Task: find the pressure at which the lattice parameter a of Bi3Se4 (R-3m) reaches 4.3101 Å, within 0.0010 Å. Each trial is an r2SCAN+D3(BJ) calculation in VASP. The settings that can be run are 0, 0.5, 1, 1.5 and 2 GPa, and nothing in between.

A first calculation at 2 GPa yields 4.2982 Å.
So far the result is too low, and it is known that pressure usually shortens the lattice parameters. The search therefore continues with 1 GPa and obtains 4.3094 Å.
Since this is within the tolerance, no further runs are needed. In total the search took two runs.